### Searching crystals that contain lead for a chosen minimum direct gap

Among 12 crystals that contain lead, we look for one with a minimum direct gap of 1.63 eV, within 0.06 eV. The minimum direct gap is calculated with LDA using GPAW with local orbitals, for one candidate after another. Before these calculations, the structures had been relaxed with another method, rev-vdW-DF2. For each candidate we already know the mean atomic mass, as the following table shows.

| candidate | mean atomic mass (u) |
|---|---|
| PbSe (Cmcm) | 143 |
| ZnPbNCl (P3m1) | 81 |
| SnPbTeSe (R3m) | 133 |
| Zn2PbTe3 (P3m1) | 120 |
| SnPbO3 (P4mm) | 75 |
| SnPbO2 (P4mm) | 89 |
| Pb4TeSe3 (P4mm) | 149 |
| GePbPBr (Pmn2_1) | 98 |
| ZnPbO2 (P4mm) | 76 |
| Pb8Te2Se5S (Pm) | 146 |
| PbZrO3 (P4mm) | 69 |
| Pb4Te2SeS (Pm) | 149 |

Since earlier results for crystals that contain lead show that a higher mean atomic mass mostly goes with a smaller minimum direct gap, we can use the mean atomic mass to guide the choice. First we calculate Pb4TeSe3 and obtain 0.27 eV. That is too low, so the next candidate should have a lower mean atomic mass: GePbPBr, at 98 u. It gives 0.97 eV. As the value falls short of the target, a crystal with a lower mean atomic mass is chosen next. This is SnPbO3, at 75 u, and the result is 1.61 eV. This crystal therefore meets the target, and the search stops after three runs.